At which strain along [0001] under uniaxial stress does the elastic constant C44 of BeO (wurtzite) reach 139 GPa, within 1 GPa? Calculations with PBEsol in Quantum ESPRESSO answer this. Calculations can only be carried out at the following settings: -3.6, -2.4, -1.2 and 0 %.

The search begins with a run at -2.4 %, which gives 149 GPa. The value lies above the target, but from one run we cannot tell which way to move. A run at -1.2 % gives 143 GPa. A straight line through the last two runs reaches the target at about -0.4 %. The nearest available setting is 0 %, which gives 139 GPa. Since this value lies within the tolerance, no further run is needed.

For reference, all runs from this solution are collected here in the order they were carried out.

| strain (%) | C44 (GPa) |
|---|---|
| -2.4 | 149 |
| -1.2 | 143 |
| 0 | 139 |